Target: a band gap of 0.689 eV (tolerance 0.006 eV) for MoTe2 (P6_3/mmc), to be reached by adjusting the biaxial strain in the (0001) plane. Method optB88-vdW, code SIESTA. The choice of setting is restricted to -1.5, -0.75, 0, +0.75 and +1.5 %.

Starting at 0 % gives 0.708 eV. This is above the target. One run does not show which way to go, so a second run is made at +0.75 %. It gives 0.676 eV. The target, 0.689 eV, lies between the results for 0 % and +0.75 %, which are adjacent settings. Both miss the tolerance. Closest: +0.75 % (0.676 eV). A straight line between the two points gives about +0.45 %.